Calculations with Stillinger-Weber in LAMMPS are used to determine the share of Se replaced by Te at which the maximum zone-centre vibration frequency of Cd4Se3S (Pmm2) equals 346.3 cm⁻¹, within 0.5 cm⁻¹. Calculations can be carried out at the following settings only: 0, 33.3, 66.7 and 100 %.

The first run, at 33.3 %, gives 353.0 cm⁻¹.

The value exceeds the target, but one run does not show which way to go. A further run at 100 % is made, and 346.2 cm⁻¹ is obtained.

The required value, 346.3 cm⁻¹, is reproduced within the tolerance, and the search is concluded.

If the results are interpolated, exactly 346.3 cm⁻¹ is expected at about 99.0 %.